### Picking from crystals of space group P-6m2 the crystal closest to a target Fermi velocity

We look among 10 crystals of space group P-6m2 for one whose Fermi velocity is 2.40 ×10⁵ m/s, to within 0.09 ×10⁵ m/s. Each candidate is calculated separately with LDA in CP2K. All structures were first relaxed with PBE. The calculations here then started from them.

For each candidate we already have the mean atomic mass:

| candidate | mean atomic mass (u) |
|---|---|
| VMoN2 | 43.73 |
| Cr2SiP | 40.76 |
| Cr2BiP | 85.99 |
| Cr2SbP | 64.18 |
| ZrTiGe2 | 71.09 |
| Mn2BiSb | 110.15 |
| Cr2GeP | 51.90 |
| Fe2TeSe | 79.57 |
| Cu2BiSb | 114.46 |
| Cr2AsP | 52.47 |

Among crystals of space group P-6m2, a higher mean atomic mass has mostly gone with a higher Fermi velocity in earlier results, so the search uses that.

ZrTiGe2 first. Its Fermi velocity is 3.70 ×10⁵ m/s. Since that is too high, we pick a crystal with a lower mean atomic mass, namely Cr2GeP at 51.90 u. It gives 2.38 ×10⁵ m/s. This crystal meets the condition, and the search ends here.